## PdPtTe2 (P-3m1): setting the density by pressure

Our goal here: a density of 10.940 g/cm³ for PdPtTe2 (P-3m1), within 0.020 g/cm³, by choosing the right pressure. All runs are done with PBEsol in VASP. The available settings are 0, 1, 2, 3 and 4 GPa. Nothing in between can be computed.

At 0 GPa, our first calculation gives 10.892 g/cm³. It helps to remember that pressure raises the density. Our value is too low, so 1 GPa is the next setting on the right side, and it gives 10.978 g/cm³. The search ends without a match. The results for 0 GPa and 1 GPa, which sit next to each other, bracket the target of 10.940 g/cm³, yet both miss it by more than the tolerance. 1 GPa is closer, at 10.978 g/cm³, and a linear estimate puts the target at about 0.6 GPa.